### Picking, from crystals of space group I-4m2, a crystal with a chosen maximum zone-centre phonon frequency without LO shift

Using CP2K and LDA, the maximum zone-centre phonon frequency without LO shift of 12 crystals of space group I-4m2 is calculated candidate by candidate until one reaches 138 cm⁻¹ within 20 cm⁻¹.

For each candidate, the mean nearest-neighbour distance from earlier calculations is listed here.

```
candidate  mean nearest-neighbour distance (Å)
GeSb2S4                                   2.66
Ga2CuPS2                                  2.28
AlIn2AsP2                                 2.47
Ge4Sn                                     2.49
Ti2SiO2                                   1.95
In2CuPSe2                                 2.45
Hg5TeSe4                                  2.66
GeBiSbSe4                                 2.79
Si2PbC3                                   1.94
SiGe5                                     2.40
Hg5Se2S3                                  2.56
AlSb2P3                                   2.49
```

For crystals of space group I-4m2, a larger mean nearest-neighbour distance mostly goes with a lower maximum zone-centre phonon frequency without LO shift, as earlier results show. We use this to choose.

A first calculation on Ga2CuPS2 returns 386 cm⁻¹. To bring the result down, the search picks a crystal with a larger mean nearest-neighbour distance: GeSb2S4 (2.66 Å). It gives 225 cm⁻¹. Too high, then. Next is GeBiSbSe4, whose mean nearest-neighbour distance of 2.79 Å is larger, and it yields 136 cm⁻¹. That result matches the target of 138 cm⁻¹, and the search stops after three runs.